## Screening crystals of four elements for a target transverse speed of sound

We ask which of 13 crystals of four elements has a transverse speed of sound of 1.516 km/s, within 0.100 km/s, and calculate the transverse speed of sound one candidate at a time with PET-OMAD-S in UPET.

The table lists the mean atomic mass of each candidate, which is already known.

| candidate | mean atomic mass (u) |
|---|---|
| Hf2Ru3MoSi3 (Amm2) | 93.38 |
| LuY3Ni4Sb4 (P-43m) | 96.96 |
| Li4AlGa3C4 (P-43m) | 26.00 |
| Ca6SbPCl6 (P4/mmm) | 43.28 |
| Zn2CdTeS2 (P3m1) | 72.48 |
| Mg2ZnGe3S6 (P2/m) | 43.69 |
| TiNbAlC (P3m1) | 44.94 |
| ZnCdHgTe3 (Imm2) | 126.86 |
| Zn3TeSeS (Imm2) | 72.46 |
| Zn2GeSnAs4 (Pc) | 77.72 |
| AlIn2SbP2 (I-4m2) | 73.39 |
| Ga3In3As2N4 (P3m1) | 63.29 |
| LaYPt4Si4 (Cmmm) | 112.05 |

Earlier work on crystals of four elements shows the transverse speed of sound mostly falling as the mean atomic mass rises, so candidates with a higher mean atomic mass are expected to have a lower transverse speed of sound. LuY3Ni4Sb4 comes first and gives 2.662 km/s. Too high. The next candidate, ZnCdHgTe3, has a higher mean atomic mass (126.86 u) and yields 1.542 km/s. The search therefore ends with this crystal after two runs.